A screen of crystals that contain selenium by band gap

The question addressed here is which of 9 crystals that contain selenium reaches a band gap of 0.4 eV, allowing a deviation of 0.1 eV. Candidates were calculated singly with LDA in GPAW. The known mean atomic masses of the candidates are as follows.

```json
[
  {"candidate": "SiGe3Se4S4", "structure": "P1", "mean atomic mass (u)": 58},
  {"candidate": "Mg4TeSe3", "structure": "Cm", "mean atomic mass (u)": 58},
  {"candidate": "Sn4SeS7", "structure": "R3m", "mean atomic mass (u)": 65},
  {"candidate": "Bi5SbTe5Se4", "structure": "Cm", "mean atomic mass (u)": 141},
  {"candidate": "PdSe2", "structure": "Pa-3", "mean atomic mass (u)": 88},
  {"candidate": "TaSe2", "structure": "CdI2 type", "mean atomic mass (u)": 113},
  {"candidate": "BiSbSe3", "structure": "R3m", "mean atomic mass (u)": 114},
  {"candidate": "Na2Li2TeSe", "structure": "P4mm", "mean atomic mass (u)": 44},
  {"candidate": "MgPbSe2", "structure": "R3m", "mean atomic mass (u)": 97}
]
```

The selection is guided by earlier results for crystals that contain selenium: in these, a higher mean atomic mass mostly goes with a smaller band gap.

1. For BiSbSe3, the first candidate, the calculated band gap is 0.0 eV.
2. As the result falls short of the target, the search moves to a lower mean atomic mass. The next candidate, PdSe2 (88 u), yields 0.0 eV.
3. The value lies below the target. Sn4SeS7, whose mean atomic mass is lower at 65 u, is therefore calculated next and gives 0.7 eV.

With three runs completed, the search is closed without a result. The wanted crystal is expected to have a mean atomic mass somewhere between 65 u and 88 u, according to the results and the rule followed throughout, and no untried candidate meets this condition. The closest value was 0.7 eV, found for Sn4SeS7.